Among crystals that contain cadmium, a crystal with a given formation energy

One at a time, 12 crystals that contain cadmium are calculated with PBE in CP2K 2026.2 until one shows a formation energy of −0.7888 eV/atom, within 0.0700 eV/atom. Listed below is the mean atomic mass of every candidate, which is known in advance.

```
candidate    structure  mean atomic mass (u)
CdRuAsP            R3m                    80
CdGeCS            Pmm2                    57
Ga2Cd3O6           R3m                    52
Mg2Zn5CdSe8        R3m                    70
Cd3TeSeS          Imm2                    96
Cd5SeS4           C2/m                    77
CdSiGeSnO7          P1                    40
CdHg4S5          I-4m2                   108
Cd2SeS            R-3m                    84
Mg2CdO3          I-4m2                    35
Al2Cd3O6           R3m                    44
In2Cd3O6           R3m                    60
```

For crystals that contain cadmium, earlier results indicate that the formation energy is mostly higher where the mean atomic mass is higher. The search uses this as a guide.

To begin with, Cd2SeS is calculated and yields −0.4849 eV/atom. Too high a result calls for a lower mean atomic mass, and Cd5SeS4, with 77 u, gives −0.5133 eV/atom. Next, because the value is too high, comes Mg2Zn5CdSe8, whose mean atomic mass of 70 u is lower. Its result is −0.8119 eV/atom. The crystal thus meets the target within the tolerance, and the search ended.